For MgTiO3 (R-3), the minimum optical phonon frequency is to be brought to 223.8 cm⁻¹, within 0.6 cm⁻¹, by choosing the pressure. Calculations with PBEsol in VASP at different settings settle the question. Here the available settings are 0, 2.5, 5 and 10 GPa, and results exist for no others.

The search opens with a run at 10 GPa, which gives 235.9 cm⁻¹. We started at one end of the available settings, and the value there is too high. Only the settings on the opposite side can help, so the next run uses 2.5 GPa and yields 227.4 cm⁻¹. The linear estimate from the last two runs is about -0.7 GPa, so the next run is at the nearest available setting, 0 GPa. It gives 223.7 cm⁻¹. The result agrees with 223.8 cm⁻¹ to within the tolerance, and no further runs are needed.